We seek, among 12 crystals that contain chlorine, a crystal whose minimum direct gap is 2.17 eV, to within 0.20 eV. Candidates are calculated one after another with r2SCAN in VASP. The table below lists the mean atomic masses of the candidates, which are already known.

```
candidate	structure	mean atomic mass (u)
SrClF	P4/nmm	47
Cd4Bi6ICl	C2	155
Rb2LiLuCl6	R-3m	57
LiCl	wurtzite	21
SnPbCl2F2	P4mm	72
Li3ICl2	I4/mmm	36
Rb2PtCl4	P4/mmm	73
Zn2Ge2N3Cl3	R3	42
CsPbICl2	P4/mmm	108
Cs2NaYCl6	Fm-3m	59
YTeCl	P6_3mc	84
Cs2Pb2BrCl5	I4/mmm	94
```

Among crystals that contain chlorine, a higher mean atomic mass has in earlier results mostly gone together with a smaller minimum direct gap. The search draws on this tendency.

For Cd4Bi6ICl, the first candidate, the calculation yields 0.77 eV. The next candidate, CsPbICl2, has a lower mean atomic mass of 108 u, since the last result was too low. It gives 1.90 eV. The straight line through the previous two results points to a mean atomic mass of about 97 u. The nearest candidate left is Cs2Pb2BrCl5, whose mean atomic mass is 94 u. The result is 2.30 eV. This meets the target of 2.17 eV within the tolerance. The crystal sought has been found after three runs.